Finding the thickness of a film with (10-10) faces that gives InP (wurtzite) a chosen mean nearest-neighbour distance

Calculations with PBEsol, run in GPAW, can tell us at which thickness of a film with (10-10) faces the mean nearest-neighbour distance of InP (wurtzite) comes to 2.4834 Å, within a tolerance of 0.0010 Å. It helps to keep in mind that the calculations cover just 3.6, 7.2, 10.8 and 14.4 Å, and nothing beyond these settings.

We begin at 10.8 Å, which gives 2.5037 Å. That is too high, and a single run does not show which way to move, so a second run is made at 14.4 Å. It gives 2.5124 Å.

Moving in that direction did not help, so we try 7.2 Å on the opposite side and obtain 2.4909 Å. The result has moved toward the target but has not reached it, so we continue to 3.6 Å and get 2.4834 Å. The target of 2.4834 Å has now been reached closely enough, and the search finishes after four runs.

A summary of all these runs, in the order in which they were made, is given in the table.

| thickness (Å) | mean nearest-neighbour distance (Å) |
|---|---|
| 10.8 | 2.5037 |
| 14.4 | 2.5124 |
| 7.2 | 2.4909 |
| 3.6 | 2.4834 |